## A target longitudinal speed of sound among crystals of space group Pm

Which of 12 crystals of space group Pm reaches a longitudinal speed of sound of 5.762 km/s, within 0.100 km/s? SevenNet-0 calculations in SevenNet 0.13.0 test one candidate at a time.

Each candidate's volume per atom, taken from earlier calculations:

```
candidate    volume per atom (Å³)
GdY3Al4O12                 10.532
NiRuSiGe                   13.742
Zn2CdCuO4                  13.295
CaZn2CdO4                  14.434
PtPb3Te2Se2                30.810
Mn3CoB4                     8.120
Pt3IrSi3Ge                 15.572
Mg3Zn2CdS6                 22.600
Cu5PdSn2                   14.810
MgZn6CdO8                  12.912
Ni8Si3Ge5                  13.084
Si5Ge8Sn6C                 24.600
```

For crystals of space group Pm, earlier results suggest that the longitudinal speed of sound is mostly lower where the volume per atom is larger, so the choice follows the volume per atom.

First candidate: NiRuSiGe, with a longitudinal speed of sound of 5.254 km/s. To go up, the next choice is GdY3Al4O12, whose volume per atom of 10.532 Å³ is smaller. It gives 7.421 km/s. A straight line through the two latest results reaches the target at a volume per atom of about 12.989 Å³. Next is MgZn6CdO8, the closest left at 12.912 Å³, giving 5.724 km/s. The result meets the target of 5.762 km/s, which ends the search with this crystal.